We look for a crystal among 12 crystals that contain palladium with a Fermi velocity of 7.91 ×10⁵ m/s, to within 0.30 ×10⁵ m/s. Each run covers one candidate, with PBEsol in Quantum ESPRESSO.

Earlier calculations give the following volume per atom for the candidates:

| candidate | structure | volume per atom (Å³) |
|---|---|---|
| InFeAgPd | F-43m | 15.9 |
| LiAl2Pd | Heusler | 13.8 |
| Ag3Pd | Cu3Au type | 16.1 |
| CoNi2Pd | P3m1 | 11.7 |
| Zr2ZnPd | P4/mmm | 17.9 |
| MnCoPd | I4mm | 12.6 |
| V3Pd | Cu3Au type | 13.5 |
| PdPtTe2 | R3m | 22.3 |
| MgPd | CsCl type | 15.5 |
| TiPd3 | I4/mmm | 14.6 |
| Ni2PdPt | C2/m | 12.9 |
| NiPd | Pmmn | 12.7 |

Earlier results for crystals that contain palladium show that those with a larger volume per atom mostly have a higher Fermi velocity. This guides the choice. MnCoPd comes first and gives 2.30 ×10⁵ m/s. Too low. We move to a larger volume per atom and take Zr2ZnPd (17.9 Å³), which gives 3.51 ×10⁵ m/s. The value falls short, so we choose a larger volume per atom. PdPtTe2, with 22.3 Å³, gives 7.96 ×10⁵ m/s. This crystal fits the target within tolerance, so the search stops here.